To find the strain along [001] under uniaxial stress that gives Zr2HfO6 (C2) a volume per atom of 25.19 Å³ (within 0.01 Å³), we ran a series of PBE calculations in GPAW. Keep in mind that the calculations are available at -3, -2, -1 and 0 % and at no other settings.

Starting at 0 %, we obtain 25.30 Å³.

At this point the result is too high. It is known that stretching a crystal usually gives it more volume. Following that, the next run uses -1 %, and the value there is 25.26 Å³.

A linear estimate from the last two runs puts the target near -2.8 %. We run at -3 %, the closest available setting, and get 25.19 Å³.

This falls inside the tolerance, so no further runs are needed. In total the search took three runs.

Below is the complete list of runs, kept in the order in which they were done.

<table>
<tr><th>strain (%)</th><th>volume per atom (Å³)</th></tr>
<tr><td>0</td><td>25.30</td></tr>
<tr><td>-1</td><td>25.26</td></tr>
<tr><td>-3</td><td>25.19</td></tr>
</table>